### Worked example: the share of S replaced by As at which KYS2 (R-3m) reaches a given distance to the site's neighbours

Here the share of S replaced by As is varied until the distance to the site's neighbours of KYS2 (R-3m) lies within 0.005 Å of 2.903 Å. Every run uses PBE and the program VASP. Runs are available at 0, 7.14, 12.5 and 25 % only, so the answer must be sought among these settings.

We begin at 25 % and obtain 2.992 Å.

The opening run, at an extreme setting, gave too high a value. That leaves settings on a single side. Next is 7.14 %, with a result of 2.887 Å.

Since the target falls between the values found at 7.14 % and 25 %, we try 12.5 %, which sits between them, and obtain 2.900 Å.

This lies within the tolerance, so we are finished after three runs.